## Elastic constant C11 screening across crystals that contain indium

Among 12 crystals that contain indium, a crystal with an elastic constant C11 of 154.98 GPa ± 4.00 GPa is sought. Candidates are calculated one by one with SevenNet-0 in SevenNet.

Values of the volume per atom from earlier calculations are given for each candidate in the table below.

```
candidate           structure  volume per atom (Å³)
AlIn4Sb5                  I-4                 35.26
In7Au4Sb                  R3m                 25.24
BaInF3       cubic perovskite                 22.33
In5Ni4Cu                 P4/m                 15.85
InNiAu                   P3m1                 16.72
AlGaInAs3                P3m1                 25.57
InNiPd                 P4/nmm                 16.20
InAu2Sb                 P-6m2                 23.78
Al3GaIn2P5N              P31m                 20.38
AlGa2InSb4                R3m                 31.71
ScIn3O6                    R3                 12.97
AlGaIn2Sb4               P3m1                 33.27
```

Among crystals that contain indium, a larger volume per atom mostly goes with a lower elastic constant C11, according to earlier results. The choice of the next candidate follows this trend. The first candidate is InNiAu. Its elastic constant C11 comes out as 133.68 GPa. Too low. Moving to a smaller volume per atom, ScIn3O6 (12.97 Å³) is calculated next and gives 253.62 GPa. A straight line through the last two results puts the target at a volume per atom of about 16.05 Å³. Of the remaining candidates, InNiPd comes nearest (16.20 Å³). It gives 153.61 GPa. This is within the tolerance of the target, so this crystal is the one sought.